Tuning the extinction coefficient at 589 nm of SnS (Cmcm) by strain along [010] under uniaxial stress

Goal: the strain along [010] under uniaxial stress at which the extinction coefficient at 589 nm of SnS (Cmcm) reaches 2.95, within 0.02. Calculations use rev-vdW-DF2 in VASP 6.6.1. The available settings are -1.6, -0.8, 0, +0.8 and +1.6 %. No others can be run.

Run 1, at +1.6 %: 2.55. An extreme setting was used for the first run. The value it gave was too low. The search can only move one way from there. 0 % came next. It gave 2.74. Drawing a straight line through the two latest runs points to about -1.77 %. So the next run is at -1.6 %, which gives 2.94. This is close enough. The search is complete after three runs.

Here are the runs, in the order in which they were done.

| strain (%) | extinction coefficient at 589 nm |
|---|---|
| 1.6 | 2.55 |
| 0 | 2.74 |
| -1.6 | 2.94 |